Among 12 crystals that contain selenium, a crystal with a band gap of 1.12 eV (tolerance 0.06 eV) was sought. Each candidate was calculated in turn with WC in Elk. The crystal structures had been relaxed with PBE beforehand. The table below gives the known mean atomic mass for every candidate.

```
candidate   structure  mean atomic mass (u)
Pb2SeS           R-3m                   131
SnPbSe2          R-3m                   121
MgCdSe2          P3m1                    74
ZnCdHgSe3        P3m1                   103
Ag2SeBr6        Fm-3m                    86
MgPb2SeS2        Immm                    97
InSe             Pnnm                    97
MgZn2CdSe4      P-42m                    73
Sc2CdSe4        P-42m                    74
Zn2SeS          P-4m2                    60
Mg4Se3S         Pm-3m                    46
Zn2TeSe          P3m1                    84
```

The choice was guided by earlier results for crystals that contain selenium, among which a higher mean atomic mass mostly went with a smaller band gap. A first calculation for ZnCdHgSe3 returned 0.00 eV. To bring the value up, a lower mean atomic mass was needed. Zn2SeS, at 60 u, was calculated and returned 1.31 eV. A linear estimate from the last two results placed the target near a mean atomic mass of 66 u. The closest remaining candidate, MgZn2CdSe4 at 73 u, returned 1.08 eV. This crystal matched the requirement, and the search ended after three runs.